### A crystal with a set minimum direct gap among films with (11-20) faces that contain sulfur

The task is to find a crystal with a minimum direct gap of 1.39 eV, within 0.06 eV, among 13 films with (11-20) faces that contain sulfur. Calculations run one by one with r2SCAN in the unnamed code. Earlier calculations give the mean nearest-neighbour distance for every candidate. These values are listed here.

| candidate | crystal structure | film | mean nearest-neighbour distance (Å) |
|---|---|---|---|
| In2S3(11-20) | R-3c | 9.9 Å | 2.5261 |
| KYS2(11-20) | R-3m | 10.1 Å | 2.7880 |
| Hg3TeS2(11-20) | P3m1 | 4.4 Å | 2.5312 |
| HgGeS(11-20) | P3m1 | 10.7 Å | 2.5164 |
| Mg4Se3S(11-20) | P-6m2 | 8.9 Å | 2.5175 |
| ScInS2(11-20) | P6_3/mmc | 7.3 Å | 2.5839 |
| KBiS2(11-20) | R-3m | 10.2 Å | 2.8118 |
| MgCdSeS(11-20) | P3m1 | 8.3 Å | 2.4598 |
| ZnS(11-20) | wurtzite | 7.7 Å | 2.2691 |
| Zn7Al7P5S7N2(11-20) | – | 13 Å, N at the surface | 2.1821 |
| Cd3Hg2Se2S3(11-20) | R3m | 6.4 Å | 2.5224 |
| Zn3CdS4(11-20) | – | 8 Å, S at the surface | 2.3050 |
| Cd5TeSeS3(11-20) | R3m | 4.2 Å | 2.5164 |

For films with (11-20) faces that contain sulfur, earlier results link mean nearest-neighbour distance and minimum direct gap. A larger mean nearest-neighbour distance mostly means a smaller minimum direct gap. The next candidate is chosen on that basis. Candidate 1 is ZnS(11-20). The calculated minimum direct gap is 3.25 eV. The result is above the target. KYS2(11-20) has a larger mean nearest-neighbour distance (2.7880 Å) and is tried next. It gives 2.40 eV. Too high. So the next pick has a larger mean nearest-neighbour distance. KBiS2(11-20), with 2.8118 Å, gives 1.44 eV. The target was 1.39 eV. This crystal meets it. No further candidates are needed.